For HfSnO3 (cubic perovskite), a mean nearest-neighbour distance of 2.224 Å is wanted, with a tolerance of 0.002 Å. The pressure is changed from run to run, and the mean nearest-neighbour distance is calculated each time with PBE in GPAW 26.7.0. It should be kept in mind that runs are possible at 0, 3, 6 and 12 GPa and at no other settings.

The first run is made at 3 GPa, and a value of 2.237 Å is obtained. A value that is too high has been obtained. As pressure usually brings the atoms closer together, the next run is made at 12 GPa. This run yields 2.203 Å.

By a linear estimate through the last two points, about 6.4 GPa would be needed. The run is therefore made at 6 GPa, the nearest available setting, and gives 2.225 Å. The result is close enough to the target, 2.224 Å, and no further runs are needed. In total, three runs were made.

The runs are collected in the following table in the order in which they were carried out.

```json
[
  {"pressure (GPa)": 3, "mean nearest-neighbour distance (Å)": 2.237},
  {"pressure (GPa)": 12, "mean nearest-neighbour distance (Å)": 2.203},
  {"pressure (GPa)": 6, "mean nearest-neighbour distance (Å)": 2.225}
]
```